I ask at which number of layers the minimum direct gap of SnS2 (CdI2 type) reaches 3.249 eV, within 0.010 eV, and answer this with PBE0@PBE calculations in GPAW 26.7.0. Before these calculations, I relaxed the crystal structures with a different method, PBE+D3(BJ). Only the settings 1, 2, 3 and 5 layers could be computed, so the answer has to be chosen from among them.

I start at 3 layers and obtain 3.222 eV.

The value so far falls short of the target. To find the right direction, I make a second run at 2 layers and find 3.247 eV.

The result agrees with 3.249 eV within the tolerance, which concluded the search. In total I made two runs.